Finding a wanted electron affinity among films with (001) faces that contain sulfur

The search covers 13 films with (001) faces that contain sulfur. The goal is an electron affinity of 2.215 eV within 0.100 eV, calculated for each candidate in turn with PBE in GPAW 26.7.0. The table below lists the mean nearest-neighbour distance of each candidate, taken from earlier calculations.

| candidate | crystal structure | film | mean nearest-neighbour distance (Å) |
|---|---|---|---|
| V4GaS8(001) | F-43m | 4.9 Å | 2.30 |
| BaAg2SnS4(001) | I222 | 8.3 Å | 2.54 |
| SrMgS2(001) | – | 12 Å, Mg at the surface | 2.68 |
| AlGaS3(001) | C2/m | 6.9 Å | 2.27 |
| MgS(001) | rock salt | 12.9 Å | 2.57 |
| Si5S2O8(001) | – | 9 Å, S at the surface | 1.68 |
| SrS(001) | – | 12 Å, Sr at the surface | 2.99 |
| PtSiS(001) | P2_13 | 11.7 Å | 2.27 |
| BaSrS2(001) | – | 12 Å, Ba at the surface | 3.03 |
| Mg2TeS(001) | – | 12 Å, S at the surface | 2.62 |
| BiS2(001) | C2/m | 4.4 Å | 2.40 |
| PbS(001) | rock salt | 18.0 Å | 2.78 |
| ZrGeSO3(001) | – | 11 Å, S at the surface | 1.93 |

Past results for films with (001) faces that contain sulfur guide the search. In these crystals a larger mean nearest-neighbour distance mostly means a smaller electron affinity.

For AlGaS3(001), the first candidate, you obtain 4.774 eV.

The result lies above the target. You move to a larger mean nearest-neighbour distance and pick SrS(001) (2.99 Å), which yields 1.976 eV.

The result lies below the target. You move to a smaller mean nearest-neighbour distance and pick PbS(001) (2.78 Å), which yields 3.354 eV.

After three runs, the search stops. The results and the search rule put the mean nearest-neighbour distance of the wanted crystal between 2.78 Å and 2.99 Å. No untried candidate falls in this window, so the search returns no crystal. Of all results, SrS(001) comes closest, with 1.976 eV.